ZrN (NiAs type): the biaxial strain in the (0001) plane needed for a target mean nearest-neighbour distance

For ZrN (NiAs type), the biaxial strain in the (0001) plane is sought that brings the mean nearest-neighbour distance to 2.311 Å, within 0.003 Å, using r2SCAN calculations in VASP. Calculations are available only at -3, -1.5, 0, +1.5 and +3 %.

A first calculation at +3 % returns 2.331 Å. The current value is too high, and stretching a crystal usually moves its atoms apart. This points to +1.5 % as the next setting. It gives 2.313 Å. That result meets the target of 2.311 Å within the tolerance. The search stops after two runs.